# Selecting a crystal from crystals that contain indium by its maximum zone-centre phonon frequency without LO shift

The aim of this numerical experiment is to find, among 12 crystals that contain indium, one whose maximum zone-centre phonon frequency without LO shift is 641.48 cm⁻¹ within 20.00 cm⁻¹. The maximum zone-centre phonon frequency without LO shift is calculated with r2SCAN in the unnamed plane-wave code, one candidate at a time.

The following table lists the mean nearest-neighbour distance of each candidate, as known from earlier calculations.

```
candidate             mean nearest-neighbour distance (Å)
In2Pd (antifluorite)                               2.7687
In6As5P (P3m1)                                     2.6212
LiInSeS (I2_12_12_1)                               2.4842
In2Ge2O7 (C2/m)                                    1.8141
AlIn3Sb3P (R3m)                                    2.6000
ZnIn2SnO6 (R3)                                     2.0520
Al2Ga3InAs6 (P31m)                                 2.4665
NbInPb2O6 (Amm2)                                   2.0333
AlGaInAs3 (Cm)                                     2.4813
AlGaInP3 (Cm)                                      2.3916
In6SbAs4P (P3m1)                                   2.6436
Al3InAs4 (Pmm2)                                    2.4765
```

In earlier results for crystals that contain indium, those with a larger mean nearest-neighbour distance have mostly shown a lower maximum zone-centre phonon frequency without LO shift, and the selection of candidates relies on this.

We begin with AlGaInP3, and the calculation gives 428.44 cm⁻¹. The result is below the target, so we continue with ZnIn2SnO6, a candidate with a smaller mean nearest-neighbour distance (2.0520 Å), and obtain 634.99 cm⁻¹. Since the value falls inside the tolerance, the search ends here with this crystal as the one sought.